Here we want to know what pressure brings the volume per atom of HfC (zinc blende) to 14.916 Å³, within a tolerance of 0.050 Å³. Each step is a calculation with PBEsol using VASP. You cannot pick any value you like here. Runs are possible at 0, 4, 8 and 12 GPa, and at no other settings.

Starting at 4 GPa, the result is 15.216 Å³. So far the value is too high. Since pressure lowers the volume per atom, the next setting should lie on the side this points to, so we try 8 GPa. It gives 14.894 Å³. Since this lies within the tolerance, no further runs are needed.